Problem: among 9 crystals of space group P2/m, find one with an effective electron mass within 0.020 mₑ of 0.133 mₑ. Method: PBEsol, in the unnamed code, calculating one candidate after another.

The table below lists the band gap for each candidate, taken from earlier calculations.

| candidate | band gap (eV) |
|---|---|
| NaScZn4N4 | 0.86 |
| Si2GeSnO8 | 2.46 |
| Sc4Al3InN8 | 0.74 |
| Pb4Te2SeS | 0.38 |
| ZrHf3O8 | 3.77 |
| LuYF6 | 6.94 |
| LiAl10CuO16 | 0.54 |
| Mg4TeSe2S | 0.86 |
| Sc4Al2GaInN8 | 0.80 |

We can be guided by a trend seen before in crystals of space group P2/m: those with a larger band gap mostly have a larger effective electron mass.

Starting with ZrHf3O8, we find an effective electron mass of 0.865 mₑ. We are above the target, so we move to Pb4Te2SeS, with a smaller band gap of 0.38 eV. Its result is 0.119 mₑ. We have found the crystal we were looking for, which ends the search.